Search among films with (110) faces for a given surface energy

The question is which of 11 films with (110) faces reaches a surface energy of 0.515 J/m², within 0.050 J/m². Candidates are calculated one after another using PET-OMat-S+D3(BJ) in UPET.

The candidates, with mean nearest-neighbour distance as known from earlier calculations:

\begin{tabular}{lrrr}
\hline
candidate & crystal structure & film & mean nearest-neighbour distance (Å) \\
\hline
ZnTe(110) & zinc blende & 10.9 Å & 2.61 \\
HgTe(110) & zinc blende & 6.9 Å & 2.81 \\
GaSb(110) & zinc blende & 13.0 Å & 2.65 \\
In2Ge2O7(110) & C2/m & 10.6 Å & 1.84 \\
SiO2(110) & I-4 & 12.3 Å & 1.61 \\
LuNiP(110) & half-Heusler & 8.2 Å & 2.38 \\
In2GeTe(110) & I-42d & 9.0 Å & 2.71 \\
MgSiN2(110) & I-42d & 4.9 Å & 1.77 \\
ZnSe(110) & zinc blende & 12.0 Å & 2.42 \\
InAgSe2(110) & I-42d & 6.4 Å & 2.57 \\
YSc3InN5(110) & I4mm & 9.2 Å & 2.22 \\
\hline
\end{tabular}

Guide for the choice: in earlier results for films with (110) faces, mean nearest-neighbour distance and surface energy mostly move in opposite directions, a larger mean nearest-neighbour distance with a lower surface energy.

Starting with SiO2(110): 1.696 J/m². The value lies above the target. A larger mean nearest-neighbour distance is called for, and YSc3InN5(110), at 2.22 Å, gives 1.368 J/m². Since the value is too high, In2GeTe(110) is tried next for its larger mean nearest-neighbour distance of 2.71 Å. It gives 0.501 J/m². Close enough to 0.515 J/m², so this crystal is the one looked for.